The search covers 9 crystals of space group Cm. Target: an effective hole mass of 0.224 mₑ, within 0.007 mₑ. Each run is one PBEsol+D3(BJ) calculation in GPAW for one candidate. The crystal structures were relaxed beforehand with r2SCAN.

Here is the band gap for each candidate, taken from earlier calculations.

```
candidate   band gap (eV)
AlInAsP             1.033
AlInAs2             0.551
Al3In3As5P          0.653
Ga3InAsP3           0.914
AlGa2As2P           1.292
AlGa2P3             1.413
Al3In3AsP5          1.420
Ga3InSbP3           0.391
AlInP2              1.514
```

We use a trend from earlier results. In crystals of space group Cm, the effective hole mass is mostly larger when the band gap is larger.

We start with AlInP2. The result is 0.311 mₑ. This is too high. So the next crystal should have a smaller band gap. We take AlInAsP, with band gap 1.033 eV. It gives 0.220 mₑ. So this is the crystal we were looking for.